### Screening crystals that contain caesium for a target bulk modulus

The question is which of 11 crystals that contain caesium has a bulk modulus of 31.2 GPa, within 0.9 GPa. I answer it by calculating the candidates one after another with PBE in the unnamed plane-wave code.

The table below gives the volume per atom of each candidate, as known from earlier calculations.

| candidate | structure | volume per atom (Å³) |
|---|---|---|
| CsSe2O6 | Fd-3m | 13.684 |
| CsYZnTe3 | Cmcm | 37.634 |
| Cs3La3Si2Cl4 | Cc | 39.208 |
| CsBa2AsBr2 | P-6m2 | 42.144 |
| Cs2TlMoF6 | Fm-3m | 21.854 |
| CsRbBr2 | P4/mmm | 39.609 |
| Cs2PtBr3Cl3 | R3m | 35.455 |
| CsLiMoO4 | F-43m | 22.099 |
| Cs2RbGe3I9 | P-3m1 | 42.893 |
| Cs4TiGeCl12 | R-3m | 33.068 |
| CsInWMoO8 | P3m1 | 21.567 |

Among crystals that contain caesium, earlier results show that a larger volume per atom mostly goes with a lower bulk modulus. I let this guide which candidate to try. The first calculation, for CsBa2AsBr2, gives 19.7 GPa. The value is below the target. I therefore chose CsYZnTe3, with its smaller volume per atom of 37.634 Å³, and got 17.7 GPa. The result for CsYZnTe3 moved away from the target, against the rule of thumb, so the volume per atom is not all that counts. I continue the search. Since the result is too low, I moved to Cs4TiGeCl12, whose volume per atom is smaller at 33.068 Å³. The result is 8.7 GPa. Against the rule of thumb, Cs4TiGeCl12 took the result further from the target. The volume per atom is clearly not the only factor, and the search goes on. Since the result is too low, I moved to CsLiMoO4, whose volume per atom is smaller at 22.099 Å³. The result is 31.8 GPa. With this result, I have found the crystal I was looking for, after four runs.